For HfTi2NbSi4 (Pmmm), the goal is a mean nearest-neighbour distance of 2.568 Å within 0.002 Å, and PBEsol calculations in GPAW 26.7.0 are used to find the pressure that achieves it. Only the settings 0, 2.5, 5, 7.5 and 10 GPa were available for the calculations, and any answer must be drawn from them.

We begin at 0 GPa, which yields 2.595 Å. The value so far was too high. Because pressure usually brings the atoms closer together, the next run used 2.5 GPa, which gave 2.585 Å.

The straight line through the two latest points crosses the target at about 6.7 GPa, and the nearest available setting, 7.5 GPa, yields 2.568 Å. That is close enough to the target of 2.568 Å, and the search is complete after three runs.